**Finding the biaxial strain in its plane that gives Bi4Te3S3 (single layer) the wanted film height**

At which biaxial strain in its plane does the film height of Bi4Te3S3 (single layer) reach 7.72 Å, within 0.01 Å? We answer this with PBEsol calculations in GPAW. We can run the calculations only at 0, +0.8, +1.6 and +2.4 %.

The first run, at 0 %, gives 7.79 Å. We begin at the edge of the range and get a value that is too high. This leaves one direction open, so we continue with +0.8 % and obtain 7.72 Å. That is within the tolerance, so no further runs are needed.